Among 12 crystals of space group Imm2, a crystal with a Young's modulus of 108.2 GPa (tolerance 5.0 GPa) was sought. Each candidate was calculated in turn with r2SCAN in the unnamed code. The table below records the mean nearest-neighbour distance of each candidate, as obtained in earlier calculations.

\begin{tabular}{lr}
\hline
candidate & mean nearest-neighbour distance (Å) \\
\hline
Al2GaAsP2 & 2.3822 \\
Al3As2P & 2.4031 \\
Ge3Sn2C & 2.2353 \\
Al3AsP2 & 2.3845 \\
In2AuSb3 & 2.7257 \\
LaYAl2O6 & 1.9840 \\
TaNbSb2 & 2.7911 \\
ZnHg2Te3 & 2.7143 \\
ZnHg2TeS2 & 2.4652 \\
CuSi2P3 & 2.2352 \\
AlGaInP3 & 2.4038 \\
Al2InSb3 & 2.6952 \\
\hline
\end{tabular}

The candidates were ordered using a trend found in earlier results for crystals of space group Imm2: those with a larger mean nearest-neighbour distance mostly had a lower Young's modulus. The initial candidate, ZnHg2Te3, yielded a Young's modulus of 44.1 GPa. With the result too low, the search moved to a smaller mean nearest-neighbour distance: ZnHg2TeS2 (2.4652 Å), which gave 50.2 GPa. Since the value fell short of the target, Ge3Sn2C was chosen for its smaller mean nearest-neighbour distance of 2.2353 Å. The result was 111.0 GPa. This crystal fulfilled the target, 108.2 GPa, and the search ended after three runs.